Here we look for a crystal among 11 crystals that contain selenium with a shear modulus of 12 GPa, within 1 GPa, calculating the shear modulus with PET-MAD-S 1.6 in UPET candidate by candidate.

The table below lists the volume per atom of each candidate, taken from earlier calculations.

| candidate | structure | volume per atom (Å³) |
|---|---|---|
| NaSc2AgTe2Se2 | P4/mmm | 24.155 |
| Zn8Te5Se2S | Pm | 25.850 |
| Hg4Te2SeS | P3m1 | 31.672 |
| Sn3TeSe2 | C2/c | 29.190 |
| TlCuSeS | P-4 | 23.825 |
| MgSc4ZnSe8 | F-43m | 24.335 |
| Cd2Hg6Te6SeS | R3m | 33.424 |
| Sn4Te3SeS4 | R3m | 28.193 |
| Zn2Pb3Te4Se | C2/m | 32.387 |
| Mg3Te2Se | Imm2 | 31.075 |
| V2Se8I | I422 | 26.934 |

For crystals that contain selenium, earlier results point to a simple pattern: the volume per atom and the shear modulus tend to move in opposite directions. A larger volume per atom mostly means a lower shear modulus, and the choice follows from that.

The first crystal calculated is Sn3TeSe2. Its shear modulus is 22 GPa. That is above the target. Next comes Zn2Pb3Te4Se, with a larger volume per atom of 32.387 Å³, and it gives 15 GPa. To bring the value down, a crystal with a larger volume per atom is needed. Cd2Hg6Te6SeS, with a volume per atom of 33.424 Å³, gives 12 GPa. So this is the crystal in question, and the search stops after three runs.